Let's find which of 10 crystals of space group P-3m1 reaches a volume per atom of 15.26 Å³, within 0.20 Å³. The volume per atom of each candidate comes from SevenNet-0 in SevenNet 0.13.0, one at a time. The table gives the mean atomic mass for each candidate, which we have already.

```
candidate   mean atomic mass (u)
CoNi2Si6                      38
ZnMoN2                        47
IrMo                         144
ZrTiVN3                       39
ZrTi2C3                       37
AlNi4As3                      61
Sr3ZrSn2O9                    49
Ba3SrNb2O9                    55
SiGe                          50
Na2MnCoO4                     28
```

Among crystals of space group P-3m1, a higher mean atomic mass has mostly gone with a larger volume per atom in earlier results, so we can use the mean atomic mass as a guide.

First we calculate ZrTi2C3. The result is 11.22 Å³. The value is below the target, so we move to AlNi4As3, with its higher mean atomic mass of 61 u. It gives 14.28 Å³. Too low. We go to a higher mean atomic mass and take IrMo, whose mean atomic mass is 144 u. That gives 15.25 Å³. This is close enough to the target of 15.26 Å³, so the search can stop with this crystal.